**Selecting from crystals that contain aluminium by effective hole mass**

We search among 10 crystals that contain aluminium for one with an effective hole mass of 0.34 mₑ within 0.04 mₑ, computing one candidate at a time with r2SCAN+D3(BJ)-ATM in the unnamed plane-wave code. We take the band gap of each candidate from earlier calculations and collect it in the table below.

```
candidate	structure	band gap (eV)
AlIn3P4	P-43m	1.8
HfAlCN	P3m1	0.4
CaAlAsO	P6_3mc	2.5
AlCdNO	Pmc2_1	1.2
BaHfAl2O6	R32	3.8
NbAlO4	Pbcn	3.2
Al2GaIn2N5	R3m	1.1
AlGaIn2Sb3As	Cm	0.5
Sc3Al3Ga2In3BN12	P3	1.6
Al2InSb3	Cm	1.2
```

Among crystals that contain aluminium, a larger band gap mostly goes with a larger effective hole mass, according to earlier results. We use this to pick the next candidate.

1. We start with AlIn3P4. The calculation gives 0.26 mₑ.
2. Since the result is too low, we go to a larger band gap: CaAlAsO, at 2.5 eV, gives 0.35 mₑ.

This crystal is the one the search looks for, and the search ends after two runs.